Task: find the biaxial strain in the (001) plane at which Nb5Ge3 (I4/mcm) has a mean nearest-neighbour distance of 2.67 Å (tolerance 0.01 Å). Method: PBE, in Quantum ESPRESSO 7.5. Only the settings -2, -1, 0, +1 and +2 % are available for calculation.

The first run is at 0 % and gives 2.64 Å. The value is too low. Given that stretching a crystal usually moves its atoms apart, the appropriate next setting is +1 %. The run with +1 % gives 2.65 Å. Estimate (straight line, last two runs): +3.0 %. Available setting closest to it: +2 %, with 2.67 Å. This is close enough to the target, and the search ends here after three runs.

The runs, in order of execution:

```
strain (%)	mean nearest-neighbour distance (Å)
0	2.64
1	2.65
2	2.67
```